# Finding a match for a specified minimum direct gap among crystals that contain indium

The goal was to identify which of 12 crystals that contain indium has a minimum direct gap of 3.095 eV to within 0.100 eV. For this purpose, the minimum direct gap was calculated with HSE06@PBE in GPAW, one candidate after another. Prior to these calculations, the crystal structures were relaxed with r2SCAN.

The mean atomic mass of each candidate is already known and is listed in the following table.

<table>
<tr><th>candidate</th><th>structure</th><th>mean atomic mass (u)</th></tr>
<tr><td>InAgI2</td><td>I4/mcm</td><td>119.1</td></tr>
<tr><td>Ga3InN4</td><td>P3m1</td><td>47.5</td></tr>
<tr><td>InAgS2</td><td>I4/mcm</td><td>71.7</td></tr>
<tr><td>GaInN2</td><td>R3m</td><td>53.1</td></tr>
<tr><td>AlInAsP</td><td>Pmm2</td><td>61.9</td></tr>
<tr><td>Sr2TaInO6</td><td>P2_1/c</td><td>56.7</td></tr>
<tr><td>Al4GaInAs6</td><td>C222</td><td>61.8</td></tr>
<tr><td>GaInP2</td><td>R3m</td><td>61.6</td></tr>
<tr><td>In6Br5Cl</td><td>C2/m</td><td>93.7</td></tr>
<tr><td>GaInAsP</td><td>Pmn2_1</td><td>72.6</td></tr>
<tr><td>Al3InSb3As</td><td>Cm</td><td>79.5</td></tr>
<tr><td>In2SiGeO7</td><td>Cm</td><td>40.2</td></tr>
</table>

Among crystals that contain indium, earlier results indicate that a higher mean atomic mass is mostly accompanied by a smaller minimum direct gap. This relation was used to select the next candidate.

For the first candidate, Al3InSb3As, we obtain a minimum direct gap of 0.907 eV.

As the value lies below the target, the search continued with Ga3InN4, which has a lower mean atomic mass of 47.5 u and gives 1.796 eV.

The value falls short of the target, and we therefore selected In2SiGeO7, whose mean atomic mass of 40.2 u is lower. Its calculation gives 4.267 eV.

With the aim of reaching 3.095 eV, the search was guided by a rule that, together with the values computed so far, narrows the mean atomic mass of the wanted crystal to between 40.2 u and 47.5 u. Since no candidate left untried has a mean atomic mass in this window, the search stops at this point. In three runs, the nearest value was 4.267 eV, found for In2SiGeO7.